### Target volume per atom among crystals of space group Immm

Among 14 crystals of space group Immm, one with a volume per atom of 12.281 Å³ (tolerance 0.200 Å³) is sought. Each candidate is calculated in turn with PET-OMat-S in UPET.

The table gives the known mean atomic mass for every candidate.

```
candidate   mean atomic mass (u)
ZrTiB4                     30.39
Co2Ir                     103.36
Nb3CN2                     53.12
Zr3Ti4N7                   40.23
ZrWGe2                    105.08
TiRu3O8                    39.92
FeCo5NiPt                  75.54
VCo2                       56.27
MoSn3O8                    48.34
Mg4CdO5                    28.96
Hf3C2N                     95.58
Mg2NbO3                    31.59
Y4InN5                     54.05
Co2Ni3Si10                 38.32
```

The choice is guided by earlier results for crystals of space group Immm: a higher mean atomic mass mostly means a larger volume per atom.

For Nb3CN2, tried first, the volume per atom comes out at 11.265 Å³.

Too low. Next is FeCo5NiPt, whose mean atomic mass is higher (75.54 u). Result: 11.685 Å³.

Below the target, so a higher mean atomic mass is needed: Hf3C2N, at 95.58 u, gives 12.254 Å³.

This matches 12.281 Å³ within the tolerance, so this crystal is the one looked for.